# HgI2 (P4_2/nmc): minimum direct gap as controlled by number of layers

The aim is to find the number of layers at which HgI2 (P4_2/nmc) has a minimum direct gap of 2.29 eV (tolerance 0.03 eV). Calculations were run with HSE06@PBE in GPAW. The crystal structures had been relaxed beforehand with r2SCAN+D3(BJ), not with the method used for these calculations. The available settings are limited to 1, 2, 3 and 5 layers.

The first run, at 5 layers, gives 2.18 eV. An undershoot at the very first run, which used the outermost setting, leaves a single direction open. Moving one step in that direction, to 2 layers, gives 2.43 eV. With 2 layers and 5 layers on either side of the target, 3 layers is chosen in between, yielding 2.31 eV. That lies close enough to 2.29 eV, and the search stops after three runs.

For reference, the runs are summarised below in the order in which they were performed.

```
layers,minimum direct gap (eV)
5,2.18
2,2.43
3,2.31
```